The question is which of 14 crystals that contain tellurium has a maximum zone-centre phonon frequency without LO shift of 181 cm⁻¹, within 8 cm⁻¹. I calculated the maximum zone-centre phonon frequency without LO shift with r2SCAN in the unnamed code, one candidate at a time. For each candidate, the mean atomic mass is already available:

```json
[
  {"candidate": "Mg2ZnCdTe4", "structure": "P3m1", "mean atomic mass (u)": 92.10},
  {"candidate": "LiYTe2", "structure": "R3m", "mean atomic mass (u)": 87.76},
  {"candidate": "Hg5Te4Se", "structure": "R3m", "mean atomic mass (u)": 159.23},
  {"candidate": "SnPb3TeSe3", "structure": "Cm", "mean atomic mass (u)": 138.10},
  {"candidate": "Sn2TeS", "structure": "P4/mmm", "mean atomic mass (u)": 99.27},
  {"candidate": "Hg3Te2Se", "structure": "Imm2", "mean atomic mass (u)": 155.99},
  {"candidate": "GaAuTeSe", "structure": "P4/mmm", "mean atomic mass (u)": 118.32},
  {"candidate": "AlGaTe5", "structure": "I-4", "mean atomic mass (u)": 104.96},
  {"candidate": "Cd5Te2SeS2", "structure": "R3m", "mean atomic mass (u)": 96.03},
  {"candidate": "Cd5TeSeS3", "structure": "R3m", "mean atomic mass (u)": 86.48},
  {"candidate": "MgAg2SnTe4", "structure": "I-42m", "mean atomic mass (u)": 108.64},
  {"candidate": "ZnBeTe2", "structure": "Pmc2_1", "mean atomic mass (u)": 82.40},
  {"candidate": "ZnHgTeS", "structure": "P-4m2", "mean atomic mass (u)": 106.41},
  {"candidate": "Cd5HgTe4Se2", "structure": "P3m1", "mean atomic mass (u)": 119.25}
]
```

Among crystals that contain tellurium, the earlier data show mean atomic mass and maximum zone-centre phonon frequency without LO shift mostly moving in opposite directions: a higher mean atomic mass usually means a lower maximum zone-centre phonon frequency without LO shift. The choice of candidates follows that.

I started with MgAg2SnTe4, which gives 248 cm⁻¹. Too high. Moving to a higher mean atomic mass, the next candidate is GaAuTeSe (118.32 u), which gives 183 cm⁻¹. It's within the tolerance, so this is the one. Total: two runs.